### Finding the number of layers that gives MgH2O2 (P-3m1) the wanted minimum direct gap

I am looking for the number of layers at which the minimum direct gap of MgH2O2 (P-3m1) comes to 3.417 eV (within 0.005 eV), using PBE+D3(BJ) in GPAW. Runs are possible only at 1, 2, 3 and 5 layers, so the answer has to come from these settings.

My first calculation was at 5 layers. The result is 3.433 eV. Since the first value, taken at one end of the available settings, was too high, the remaining candidates all lie on a single side. Next comes 3 layers, and it gives 3.431 eV. The result is still short of the target, so I went further, to 1 layer. The result there is 3.326 eV. With the target bracketed by 1 layer and 3 layers, I chose 2 layers between them. The result is 3.415 eV. This result lies within the tolerance, and I ended the search at this point.